Calculations with Stillinger-Weber in LAMMPS are carried out at several settings of biaxial strain in the (11-20) plane in order to determine where the density of ZnS (wurtzite) reaches 4.128 g/cm³, within 0.005 g/cm³. The set of admissible settings is restricted to -3, -2, -1 and 0 %.

The search begins at 0 %, where the result is 4.097 g/cm³. With the value too low, the relation that stretching a crystal usually lowers its density determines the side on which to continue. The run at -2 % returns 4.162 g/cm³. A linear estimate based on the last two results places the target near -1.0 %. The run is made at the closest available setting, -1 %, and yields 4.129 g/cm³. This is sufficiently close to 4.128 g/cm³, and the search concludes at this point.